Finding the pressure at which TaCr2WP4 (Amm2) reaches a given lattice parameter c

Using r2SCAN in VASP, we search for the pressure at which the lattice parameter c of TaCr2WP4 (Amm2) lies within 0.009 Å of 10.999 Å. We are restricted to the settings 0, 3, 6 and 9 GPa, and no other runs can be performed.

A first calculation at 6 GPa yields 10.940 Å. So far the value is too low. Since pressure usually shortens the lattice parameters, the next setting should lie on the side that corrects this, and we therefore try 0 GPa, which gives 11.066 Å.

Drawing a straight line through the last two results, we expect the target near 3.2 GPa. We therefore run at 3 GPa, the closest setting available, and obtain 11.002 Å. The result lies within the tolerance, and the search for 10.999 Å is complete after three runs.

The runs discussed so far are gathered here, listed in the order in which they were performed.

```
pressure (GPa)   c (Å)
6               10.940
0               11.066
3               11.002
```